In this example we search 15 crystals that contain indium for a band gap of 4.41 eV, allowing 0.20 eV, and we calculate the band gap of one candidate at a time with r2SCAN in VASP 6.6.1.

To steer the search we use the mean atomic mass, which is already known for every candidate, as shown in the table below.

| candidate | mean atomic mass (u) |
|---|---|
| Al7InN8 (Cmmm) | 26 |
| InCdAgSiSe4 (I-4) | 85 |
| GaIn5Sb3As3 (Cm) | 103 |
| InCuGeSnO6 (R3) | 47 |
| ScInO3 (R3c) | 42 |
| AlIn3SbP3 (Amm2) | 73 |
| GaInN2 (Pmc2_1) | 53 |
| K3InCl6 (Fm-3m) | 44 |
| InCu2Ag (P-6m2) | 87 |
| InAuPd6 (P4/mmm) | 119 |
| InAgAuBSe4 (I-4) | 93 |
| In5As4P (Imm2) | 90 |
| In3As2P (C222_1) | 88 |
| InAuPd2 (P4_2/mmc) | 131 |
| AlInAs2 (R3m) | 73 |

Earlier results for crystals that contain indium show that those with a higher mean atomic mass mostly have a smaller band gap, and this guides our choice among the candidates. The first candidate is InAuPd2, and the calculation gives a band gap of 0.00 eV. Since the value is too low, the search turns to a lower mean atomic mass, choosing InCuGeSnO6 (47 u). It gives 0.00 eV. As the last result is too low, we pick ScInO3, whose mean atomic mass of 42 u is lower, and find 3.47 eV. To raise the result, a candidate with a lower mean atomic mass is selected: Al7InN8 (26 u), giving 4.43 eV. With this result inside the tolerance, we have found the crystal we were looking for.